A crystal with a chosen maximum zone-centre phonon frequency without LO shift among crystals of space group P-4m2

Using PBE in GPAW, we calculate the maximum zone-centre phonon frequency without LO shift of 10 crystals of space group P-4m2 one after another until one reaches 159 cm⁻¹ within 20 cm⁻¹.

We collect the mean nearest-neighbour distance of the candidates, taken from earlier calculations, in the following table.

```
candidate  mean nearest-neighbour distance (Å)
Sb2AsP                                    2.71
Zn2SeS                                    2.40
Cd2TeSe                                   2.74
Hg2TeSe                                   2.77
LuNbO4                                    2.07
YGaN2                                     2.10
Zn2TeSe                                   2.55
AgInTe2                                   2.81
B2PN                                      1.74
TaSiGe2                                   2.48
```

Earlier results for crystals of space group P-4m2 show that those with a larger mean nearest-neighbour distance mostly have a lower maximum zone-centre phonon frequency without LO shift, and this trend guides the choice among the candidates.

Starting with LuNbO4, we find a maximum zone-centre phonon frequency without LO shift of 620 cm⁻¹.

Since the result is too high, the next candidate has a larger mean nearest-neighbour distance. For Sb2AsP (2.71 Å), we obtain 232 cm⁻¹.

The value exceeds the target, and we choose AgInTe2, whose mean nearest-neighbour distance is larger at 2.81 Å. It gives 164 cm⁻¹.

With this result, the search finds the crystal that matches the target of 159 cm⁻¹.